This search goes through 15 crystals of two elements looking for a density of 4.191 g/cm³ within 0.200 g/cm³. The density of each candidate comes from a separate r2SCAN+D4 calculation in the unnamed plane-wave code.

The table below lists the mean atomic mass of each candidate, which is already known.

```
candidate    structure  mean atomic mass (u)
CaF2              Pnnm                  26.0
GaAs          wurtzite                  72.3
InBi       zinc blende                 161.9
CaF2            rutile                  26.0
CdS        zinc blende                  72.2
CaF2          P6_3/mmc                  26.0
InN           wurtzite                  64.4
GaP           wurtzite                  50.3
CaF2          fluorite                  26.0
SiC        zinc blende                  20.0
GaSb          wurtzite                  95.7
CF4               C2/c                  17.6
MgF2            rutile                  20.8
CaF2              Pnma                  26.0
SiO2            rutile                  20.0
```

The search draws on a trend seen in earlier results for crystals of two elements: a higher mean atomic mass mostly comes with a higher density.

To begin, we calculate CaF2 (P6_3/mmc) and obtain 3.628 g/cm³.

We need to go up, so we try GaP, whose mean atomic mass of 50.3 u is higher. The calculation gives 4.177 g/cm³.

This crystal meets the target within the tolerance. The search took two runs in total.